The task is to find, among 12 crystals of space group P4mm that contain nitrogen, one whose maximum zone-centre phonon frequency without LO shift is 577.65 cm⁻¹, within 5.00 cm⁻¹. I calculate candidates one by one with MACE-MPA-0 in MACE 0.3.16. The table below lists the mean atomic mass of each candidate, which is already known.

| candidate | mean atomic mass (u) |
|---|---|
| NbCr2WN2 | 68 |
| Zr2HfVN4 | 58 |
| YSc4AlN6 | 32 |
| Ta3V3N4 | 75 |
| Zr2VMoN4 | 48 |
| ZrHfTi2N4 | 53 |
| YSc2AlN4 | 33 |
| YSc4GaN6 | 35 |
| TiVCN | 31 |
| Ta4BrN | 136 |
| Zr2HfTaN4 | 75 |
| TiNbCN | 42 |

Earlier results for crystals of space group P4mm that contain nitrogen show that those with a higher mean atomic mass mostly have a lower maximum zone-centre phonon frequency without LO shift, and I use that to guide the choice.

I start with NbCr2WN2, which gives 531.25 cm⁻¹. Since the result lies below the target, I pick ZrHfTi2N4, whose mean atomic mass is lower at 53 u. It gives 567.33 cm⁻¹. A straight line through the last two results puts the target at a mean atomic mass of about 49 u. Of the crystals left, Zr2VMoN4 comes nearest (48 u), and it gives 579.42 cm⁻¹. It falls within the tolerance, so this crystal is the one, found after three runs.